Crystals with the cubic perovskite structure: locating a crystal by its effective hole mass

Question: which of 11 crystals with the cubic perovskite structure has an effective hole mass of 1.398 mₑ, within 0.020 mₑ? Effective hole mass was calculated one candidate at a time with PBE in Quantum ESPRESSO 7.5. Earlier calculations give the following minimum direct gaps for the candidates:

```json
[
  {"candidate": "CsPbI3", "minimum direct gap (eV)": 1.481},
  {"candidate": "TlPbI3", "minimum direct gap (eV)": 1.421},
  {"candidate": "CsPbCl3", "minimum direct gap (eV)": 2.201},
  {"candidate": "KPbCl3", "minimum direct gap (eV)": 2.176},
  {"candidate": "CsMgF3", "minimum direct gap (eV)": 6.712},
  {"candidate": "YAlO3", "minimum direct gap (eV)": 3.465},
  {"candidate": "SiPbO3", "minimum direct gap (eV)": 3.292},
  {"candidate": "RbPbBr3", "minimum direct gap (eV)": 1.769},
  {"candidate": "PbTiO3", "minimum direct gap (eV)": 1.691},
  {"candidate": "LaLuO3", "minimum direct gap (eV)": 2.384},
  {"candidate": "ScGaO3", "minimum direct gap (eV)": 2.076}
]
```

For crystals with the cubic perovskite structure, previous results show a trend: larger minimum direct gap, mostly larger effective hole mass. The choice of candidates follows it. Starting with KPbCl3, the effective hole mass comes out as 0.210 mₑ. Too low. Moving to a larger minimum direct gap, I ran CsMgF3 (minimum direct gap 6.712 eV) and got 1.407 mₑ. This crystal meets the target within the tolerance. Total: two runs.